We seek the pressure for which the calculated lattice parameter a of Al2PN (P3m1) equals 3.35 Å within 0.01 Å. All runs use r2SCAN in VASP 6.6.1. The setting can take only the values 0, 5, 10, 15 and 20 GPa, and each run uses one of these.

The first run, at 0 GPa, gives 3.48 Å. So far the value is too high. It is known that pressure usually shortens the lattice parameters. The search therefore moves to 10 GPa, with the result 3.39 Å. A straight line through the last two runs reaches the target at about 14.4 GPa. The nearest available setting is 15 GPa, which gives 3.35 Å. Since this value is within the tolerance, no further run is needed. In total, the search took three runs.